## Search among crystals that contain aluminium for a target band gap

This search looked for a band gap of 1.9 eV, within 0.2 eV, among 10 crystals that contain aluminium. The band gap was computed candidate by candidate with LDA in FLEUR. The crystal structures had been relaxed with PBEsol before these calculations. Each candidate's mean atomic mass was available in advance and is tabulated here.

```
candidate           mean atomic mass (u)
AlMo3 (Pm-3n)                         79
AlFeCo2 (Heusler)                     50
Ti3Al2W3C4 (P3m1)                     66
ZrAl2PbO6 (P4/mmm)                    45
Al3Sb2As (Imm2)                       67
AlN (rock salt)                       20
Al2PN (R-3m)                          25
Li2AlGaO4 (C2/m)                      22
Al4SbAs3 (I-42m)                      57
AlGaAg2O4 (C2/m)                      47
```

Earlier results for crystals that contain aluminium showed that those with a higher mean atomic mass mostly had a smaller band gap. This trend guided the choice of candidates.

Candidate 1, Ti3Al2W3C4, gave a band gap of 0.0 eV. The result lay below the target. The next candidate, ZrAl2PbO6, had a lower mean atomic mass (45 u) and gave 1.8 eV. The match was found here, after two runs.